Which of 8 sheets that contain selenium reaches an electron affinity of 4.5 eV, within 0.1 eV? Candidates are calculated one after another with vdW-DF-C09 in SIESTA 5.4.2.

The mean nearest-neighbour distance of each candidate is known from earlier calculations and is listed below.

```
candidate          form  mean nearest-neighbour distance (Å)
ZrHf2Se6       2 layers                               2.6693
MoSe2      single layer                               2.5469
WMoSe4     single layer                               2.5496
GeSe       single layer                               2.5620
In2SeS     single layer                               2.5813
SrSbSe2F   single layer                               2.6061
PtSe2      single layer                               2.5363
Sn3Se2S4       2 layers                               2.6317
```

For sheets that contain selenium, earlier results link a larger mean nearest-neighbour distance to a larger electron affinity in most cases. This trend guides which candidate comes next. Candidate one, GeSe, yields 3.5 eV. The result is below target. Next is SrSbSe2F, with a larger mean nearest-neighbour distance of 2.6061 Å, giving 4.9 eV. Estimating linearly, the target corresponds to a mean nearest-neighbour distance of about 2.5935 Å. In2SeS, at 2.5813 Å, is run next and gives 4.5 eV. This is close enough to 4.5 eV. The crystal sought has been found after three runs.